## Search among films that contain magnesium for a target band gap

Among 8 films that contain magnesium, one with a band gap of 5.989 eV is sought. The tolerance is 0.100 eV. Candidates are calculated one after another with PBEsol in the unnamed code.

Previous calculations provide the mean nearest-neighbour distance of all candidates. The table below lists them.

| candidate | crystal structure | film | mean nearest-neighbour distance (Å) |
|---|---|---|---|
| Mg2ZnCdO4(11-20) | P3m1 | 6.7 Å | 1.9390 |
| Mg3ClF5(110) | – | 10 Å, Cl at the surface | 2.0236 |
| LaYMg4Zn4(100) | – | 9 Å, Y at the surface | 2.7022 |
| LaMg4ScZn4(100) | – | 9 Å, Sc at the surface | 2.6830 |
| LaCeMg4Zn4(100) | – | 9 Å, Ce at the surface | 2.7108 |
| LaMg2Zn2(100) | – | 9 Å, La at the surface | 2.7165 |
| MgF2(110) | rutile | 13.1 Å | 1.9571 |
| Mg3BrF5(110) | – | 10 Å, Br at the surface | 2.0409 |

For films that contain magnesium, earlier results link mean nearest-neighbour distance and band gap. A higher value of one mostly comes with a lower value of the other. The choice of candidates follows this.

Mg3BrF5(110) is calculated first. It gives 1.113 eV.

This is below the target. The next crystal is MgF2(110), whose mean nearest-neighbour distance of 1.9571 Å is smaller. It gives 5.948 eV.

The tolerance is met. The search ends after two runs.